# Tuning the volume per atom of ZrO2 (I4_1/amd) through the strain along [001] under uniaxial stress

For ZrO2 (I4_1/amd), the goal is a volume per atom of 14.295 Å³, with a tolerance of 0.010 Å³. The setting to vary is the strain along [001] under uniaxial stress, and each run is a PBEsol calculation in VASP 6.6.1. The available runs cover -1.5, 0, +1.5 and +3 % and nothing in between.

At 0 %, the first calculation yields 14.222 Å³. The value so far is too low. Since stretching a crystal usually gives it more volume, the next setting to try is +1.5 %, which gives 14.294 Å³. This result falls inside the tolerance, and the search stops here.